Using GPAW 26.7.0 with r2SCAN, candidates among 9 crystals that contain tantalum are calculated one by one until one has a density of states near the Fermi level of 0.292 states/eV per atom, within 0.020 states/eV per atom. Earlier calculations give the mean nearest-neighbour distance of each candidate:

| candidate | structure | mean nearest-neighbour distance (Å) |
|---|---|---|
| TaMoSi2 | R-3m | 2.517 |
| TaVC2 | R-3m | 2.149 |
| TiTa2Ru3 | P4/mmm | 2.699 |
| TiTaSn2O6 | Pmm2 | 1.984 |
| TaW4Mo3 | Cmmm | 2.734 |
| TaWMo2C4 | P3m1 | 2.195 |
| TiTa4Ru5 | P4/mmm | 2.708 |
| TaNbSi2 | R-3m | 2.568 |
| TaW3Si5 | Cm | 2.546 |

Guide for the choice: in earlier results for crystals that contain tantalum, mean nearest-neighbour distance and density of states near the Fermi level mostly rise together. Starting with TaMoSi2, the density of states near the Fermi level comes out at 0.823 states/eV per atom. The result is above target. Next comes TiTaSn2O6, whose mean nearest-neighbour distance is smaller at 1.984 Å, and it gives 0.253 states/eV per atom. To bring the value up, TaVC2 is chosen (mean nearest-neighbour distance 2.149 Å, larger). Result: 0.399 states/eV per atom. Closest so far: TiTaSn2O6, at 0.253 states/eV per atom. The search rule and the results point to a mean nearest-neighbour distance from 1.984 Å to 2.149 Å for the wanted crystal, and no untried candidate has one in that range. Search closed after three runs with no crystal found.